The aim is to find the biaxial strain in the (001) plane that brings the density of SrCoO3 (cubic perovskite) to 6.13 g/cm³ within 0.01 g/cm³. We calculate this with PBEsol in VASP. We compute this quantity only at -3, -2, -1 and 0 %.

The first run, at -2 %, gives 6.09 g/cm³. The value so far is too low. Since stretching a crystal usually lowers its density, the next run uses -3 %, which gives 6.14 g/cm³. This run satisfies the tolerance and completes the search.